Finding the share of Si replaced by Sb that gives Ti2WMoSi4 (Pmm2) a chosen lattice parameter b

We vary the share of Si replaced by Sb for Ti2WMoSi4 (Pmm2). The goal is a lattice parameter b of 7.69 Å, within 0.01 Å. The calculations use r2SCAN in VASP. Only a fixed set of settings is available. These are 0, 6.25, 12.5 and 25 %.

At 6.25 %, the first run gives 7.76 Å. Too high so far. A single run cannot show the direction. We therefore try 12.5 %, which gives 7.69 Å. The result agrees with 7.69 Å within the tolerance. The search ends after two runs.